In this section I look for the share of Ag replaced by Li that brings the band gap of MgAg2C2O6 (R-3) to 2.3 eV, within 0.2 eV, with calculations done in VASP 6.6.1 at the PBEsol level. Only the settings 0, 25, 50, 75 and 100 % were available for the runs.

The search begins at 100 %, where the result is 4.5 eV. Run one used an end setting and came out too high. That leaves settings on one side only. Next is 50 %, which gives 2.4 eV. As this falls within the allowed deviation from 2.3 eV, the search stopped here, having taken two runs in total.